AlN (wurtzite): the biaxial strain in the (0001) plane required for a prescribed volume per atom

The aim was to find the biaxial strain in the (0001) plane that brings the volume per atom of AlN (wurtzite) to 10.314 Å³, within a tolerance of 0.010 Å³, on the basis of PBE+D4 calculations carried out in VASP. Runs can be carried out only at -1, -0.5, 0, +0.5 and +1 %, with no intermediate settings.

The search starts at 0 % with a result of 10.384 Å³.

With the current value too high, the choice of the next setting follows from the fact that stretching a crystal usually gives it more volume. Accordingly, -0.5 % is calculated next and yields 10.310 Å³.

This value is within the tolerance, so the search ends after two runs.

Interpolation between the runs places the setting for exactly 10.314 Å³ at roughly -0.473 %.